I looked for a crystal among 11 crystals with the rutile structure whose band gap is 7.59 eV, allowing 0.30 eV either way, using HSEsol in the unnamed plane-wave code on one candidate at a time. The crystal structures were relaxed beforehand with PBEsol, not with the method used here. The mean atomic mass is already known for every candidate and is listed below.

```
candidate  mean atomic mass (u)
TiO2                         27
SnO2                         50
RuO2                         44
VO2                          28
NbO2                         42
IrO2                         75
GeO2                         35
CaF2                         26
HfO2                         70
WO2                          72
SiO2                         20
```

The choice is guided by earlier results for crystals with the rutile structure, where a higher mean atomic mass has mostly come with a smaller band gap.

1. The first run, on GeO2, gives 3.46 eV.
2. To bring the value up I go to a lower mean atomic mass: SiO2 at 20 u gives 7.46 eV.

This crystal meets the target within the tolerance, and I stopped after two runs.